For Si3N4 (P6_3/m), the pressure is varied until the mean nearest-neighbour distance comes to 1.715 Å within 0.002 Å. Runs use Quantum ESPRESSO with PBEsol. The available settings are 0, 5, 10 and 15 GPa. Runs at other settings are not possible.

Starting at 15 GPa, the result is 1.706 Å. With the value too low, the search moves toward 5 GPa because pressure usually brings the atoms closer together. That run gives 1.726 Å. From a straight line through the last two results, the target lies near 10.5 GPa. At 10 GPa, the closest available setting, the result is 1.715 Å. With this result inside the tolerance, the search for 1.715 Å is complete.